## Selecting among crystals that contain zinc by minimum direct gap

This section follows a search through 11 crystals that contain zinc for a minimum direct gap of 0.4 eV, with a tolerance of 0.1 eV, where each candidate was calculated in turn with LDA in VASP. The calculations start from structures that had already been relaxed with PBEsol.

The mean atomic mass, already known for each candidate, is listed in the following table.

| candidate | mean atomic mass (u) |
|---|---|
| Zn2Ga2O5 (P6_3/mmc) | 39 |
| MgZn3O4 (Cm) | 36 |
| MgZnHgTe3 (Imm2) | 112 |
| MgZnO2 (C2/m) | 30 |
| Mg2ZnHgTe4 (Cm) | 103 |
| ZnSiCS (R3m) | 34 |
| Zn2SeS (Cm) | 60 |
| Zn2In2O5 (P6_3/mmc) | 49 |
| Zn3HgSe4 (Cm) | 89 |
| Zn5Se2S3 (R3m) | 58 |
| CaZnO2 (P3m1) | 34 |

The choice of candidates was guided by a trend seen earlier for crystals that contain zinc: where the mean atomic mass is higher, the minimum direct gap is mostly smaller.

1. The search begins with MgZn3O4, which gives a minimum direct gap of 1.3 eV.
2. Since the result lies above the target, the next candidate has a higher mean atomic mass. It is Zn3HgSe4, at 89 u, and it gives 0.4 eV.

The search closes with Zn3HgSe4, whose value of 0.4 eV meets the target of 0.4 eV, after two runs.